Finding the share of Ge replaced by Si for a target lattice parameter a in Ge3C (P-4m2)

The question is at which share of Ge replaced by Si the lattice parameter a of Ge3C (P-4m2) reaches 3.51 Å, within 0.01 Å. Calculations with LDA in CP2K answer it. Calculations are available only at 0, 33.3, 66.7, 83.3 and 100 %.

The first run is at 83.3 %. It gives 3.39 Å. This is too low. With one run, the right direction is unknown. The second run uses 100 %. Its result is 3.38 Å. The last step went the wrong way. The next run is at 33.3 %, on the other side. It gives 3.51 Å. That meets the target of 3.51 Å. No further runs are needed.

All runs from this section appear in the table below. They are given in the order in which they were made.

| share replaced (%) | a (Å) |
|---|---|
| 83.3 | 3.39 |
| 100 | 3.38 |
| 33.3 | 3.51 |